The question considered here is which strain along [1-100] under uniaxial stress gives MnSnPN (P3m1) a uniaxial stress of -0.5 GPa, to within 0.1 GPa. It is answered with PBEsol calculations carried out in VASP. The set of settings at which calculations were possible is limited to -1, -0.5, +0.5 and +1 %.

The starting point is +0.5 %, for which the calculation returns 0.5 GPa.

At this stage the result is too high. It is known that more stretching needs more tensile stress, and the search therefore moves to -0.5 %. This setting gives -0.5 GPa.

Since this agrees with the target of -0.5 GPa to within the tolerance, the search concludes after two runs.